Search for the biaxial strain in the (001) plane that gives CoNiRuSi6 (Imm2) a target volume per atom

The question is at which biaxial strain in the (001) plane the volume per atom of CoNiRuSi6 (Imm2) reaches 13.70 Å³, within 0.01 Å³. Calculations with PET-OMat-S in UPET answer it. Runs are possible only at the following settings: -1, -0.5, 0, +0.5 and +1 %.

Run 1: 0 %. Result: 13.82 Å³.
Status: the value is too high. Known relation: stretching a crystal usually gives it more volume. Next setting: -1 %. Result: 13.70 Å³.
The condition is fulfilled. No further runs are needed.